Which of the films with (001) faces that contain lanthanum reaches the target surface energy

We ask which of 10 films with (001) faces that contain lanthanum has a surface energy of 0.729 J/m², within 0.040 J/m², and calculate the surface energy one candidate at a time with r2SCAN in VASP.

Previous calculations supply the mean nearest-neighbour distance for each candidate, listed here.

| candidate | crystal structure | film | mean nearest-neighbour distance (Å) |
|---|---|---|---|
| La(001) | fcc | 15.4 Å | 3.613 |
| LaLuO3(001) | P2_1/m | 13.3 Å | 2.229 |
| LaAs(001) | rock salt | 12.4 Å | 3.034 |
| LaSi(001) | Pnma | 6.0 Å | 2.711 |
| LaC2(001) | I4/mmm | 9.8 Å | 1.709 |
| La3SiI5(001) | P-1 | 9.1 Å | 3.003 |
| LaBi(001) | rock salt | 13.1 Å | 3.285 |
| LaNiSi2(001) | Cmcm | 4.1 Å | 2.478 |
| LaNbO4(001) | I4_1/a | 8.8 Å | 1.955 |
| LaGa2(001) | Imma | 4.2 Å | 2.769 |

The choice follows a trend in earlier results for films with (001) faces that contain lanthanum: a larger mean nearest-neighbour distance usually comes with a lower surface energy. LaC2(001) comes first and gives 0.917 J/m². Since the value lies above the target, we choose a larger mean nearest-neighbour distance and calculate LaNbO4(001) (1.955 Å), which gives 0.807 J/m². A linear estimate from the last two results suggests a mean nearest-neighbour distance of about 2.129 Å. Among those left, LaLuO3(001) is closest with 2.229 Å. Its result is 1.847 J/m². Against expectation from the mean nearest-neighbour distance, the value for LaLuO3(001) lies further from the target. We carry on with the search. Since the value lies above the target, we choose a larger mean nearest-neighbour distance and calculate La(001) (3.613 Å), which gives 0.734 J/m². That matches the target of 0.729 J/m², and the search stops after four runs.